# Biaxial strain in the (001) plane needed for a chosen band gap in ScAl2InO6 (P2_1/c)

At which biaxial strain in the (001) plane does the band gap of ScAl2InO6 (P2_1/c) reach 1.89 eV, within 0.01 eV? We answer this with PBE calculations in GPAW 26.7.0. We can only run the calculations at -1, -0.5, 0, +0.5 and +1 %.

We start at 0 %. The result is 1.95 eV. The value is too high, but the direction is not yet known. A second run at -0.5 % gives 2.02 eV. The linear estimate is about +0.43 %. We use +0.5 %, the nearest setting, and obtain 1.89 eV. That is close enough to 1.89 eV. The search stops after three runs.